We search 10 films that contain scandium for a minimum direct gap of 1.38 eV, allowing 0.10 eV either way. One candidate at a time, the minimum direct gap is calculated with PBEsol in VASP.

For each candidate, the mean nearest-neighbour distance is already known from earlier calculations. The values are collected in the following table.

```
candidate,crystal structure,film,mean nearest-neighbour distance (Å)
Sc2TeSe2(100),I-4m2,8.2 Å,2.60
ScN(001),rock salt,4.5 Å,2.12
YSc4N5(100),C2/m,9.3 Å,2.09
Sr2ScVO6(100),I4/m,8.3 Å,1.97
ScZnAlO4(11-20),R3m,4.8 Å,1.87
ScAl3N4(11-20),P3m1,8.0 Å,1.87
Sc2Sb2Te5Se(010),Cm,4.0 Å,2.71
Sc3AlN4(010),P2_1/m,6.2 Å,1.99
LiScO2(001),P4_12_12,8.2 Å,1.92
NaSc2AgO4(010),C2/m,8.0 Å,2.06
```

Earlier results for films that contain scandium show that those with a larger mean nearest-neighbour distance mostly have a smaller minimum direct gap. We use this to guide the choice among the candidates.

1. Our first calculation is for ScN(001), with a result of 0.37 eV.
2. That is too low, so next we take a crystal with a smaller mean nearest-neighbour distance: ScZnAlO4(11-20), whose mean nearest-neighbour distance is 1.87 Å. It gives 2.94 eV.
3. Joining the last two results with a straight line points to a mean nearest-neighbour distance of about 2.02 Å. Among the remaining crystals, Sc3AlN4(010) is closest with 1.99 Å. It yields 1.37 eV.

With that, this crystal meets the target of 1.38 eV, and no further candidates need checking.